## Screening of crystals that contain gold for a target mean nearest-neighbour distance

Among 16 crystals that contain gold, a crystal with a mean nearest-neighbour distance of 2.7649 Å within 0.0500 Å is sought. The mean nearest-neighbour distance is calculated for one candidate at a time, with r2SCAN in VASP. Values of mean atomic mass, already known, are tabulated for the candidates below.

| candidate | mean atomic mass (u) |
|---|---|
| SrAuSi3 (I4mm) | 73.8 |
| MnAuSn (half-Heusler) | 123.5 |
| FeAu3 (Cu3Au type) | 161.7 |
| AuBi3 (Fm-3m) | 206.0 |
| Ca2AgAu3Si2S8 (P2) | 68.2 |
| LaAuO3 (cubic perovskite) | 76.8 |
| CuAgAuSn (P3m1) | 121.8 |
| RbAu (CsCl type) | 141.2 |
| In2AuBi (F-43m) | 158.9 |
| AgAu2PdSn16 (P2) | 125.4 |
| Au3Pd (Pmmn) | 174.3 |
| Cs3RbAu4 (Im-3m) | 159.0 |
| InAu3Bi2 (I4/mmm) | 187.3 |
| InAg3Au (R3m) | 127.1 |
| InAu (P-3m1) | 155.9 |
| Rb2Au2I3Cl3 (P1) | 105.2 |

A trend is known from earlier results for crystals that contain gold: a higher mean atomic mass mostly goes with a larger mean nearest-neighbour distance. It is applied here to guide the choice.

The mean nearest-neighbour distance of Rb2Au2I3Cl3, taken first, comes out as 2.6324 Å. As the last value lies below the target, MnAuSn, with a higher mean atomic mass of 123.5 u, follows. It yields 2.7466 Å. This crystal is therefore the one sought, and the search ends after two runs.